This search fixes the biaxial strain in the (001) plane for which YNi2B2C (I4/mmm) reaches a Drude plasma energy of 4.849 eV, give or take 0.008 eV. Calculations: r2SCAN, the unnamed code. We can run the calculations only at -3, -2, -1 and 0 %.

We start at 0 % and get 4.723 eV. At the extreme setting tried first, the value is too low, so only one direction is open. The next run takes −1 % and returns 4.785 eV. The linear estimate from the last two runs points to −2.0 %. We run at −2 %, the closest setting we have, and get 4.852 eV. This meets the target of 4.849 eV, so no further runs are needed.